# Search for a target band gap among crystals that contain germanium

The search seeks, among 11 crystals that contain germanium, one with a band gap of 2.74 eV to within 0.10 eV, calculating each candidate in turn with r2SCAN+rVV10 in the unnamed code. All structures are those obtained by prior relaxation with PBEsol. Each candidate's mean atomic mass, known in advance, is given below.

```json
[
  {"candidate": "MgTiGeO5 (Amm2)", "mean atomic mass (u)": 28},
  {"candidate": "Zr2TiGe3O9 (Amm2)", "mean atomic mass (u)": 39},
  {"candidate": "SiGeN2O (P2_1)", "mean atomic mass (u)": 29},
  {"candidate": "Pd4Si3Ge (Pm)", "mean atomic mass (u)": 73},
  {"candidate": "Ge2PbTe2Se (P1)", "mean atomic mass (u)": 114},
  {"candidate": "Sr2ReGeO6 (P-3m1)", "mean atomic mass (u)": 53},
  {"candidate": "SiGe9 (R3m)", "mean atomic mass (u)": 68},
  {"candidate": "Co4Si3Ge (Pm)", "mean atomic mass (u)": 49},
  {"candidate": "Ge4PbC5 (R3m)", "mean atomic mass (u)": 56},
  {"candidate": "Ag6WGeS8 (Pm)", "mean atomic mass (u)": 73},
  {"candidate": "Si2Ge (Cm)", "mean atomic mass (u)": 43}
]
```

Earlier results for crystals that contain germanium show that those with a higher mean atomic mass mostly have a smaller band gap, which guides the choice of candidates. The first calculation, of SiGe9, yields 0.51 eV. Since the value is too low, SiGeN2O follows, with its lower mean atomic mass of 29 u. The result is 4.31 eV. The last two results, joined by a straight line, point to a mean atomic mass near 45 u. Among those left, Si2Ge at 43 u is closest, and it gives 0.62 eV. From the last two results, a linear estimate gives a mean atomic mass of about 35 u. The closest candidate left is Zr2TiGe3O9 (39 u), which gives 2.70 eV. It is thus the crystal sought, found after four runs.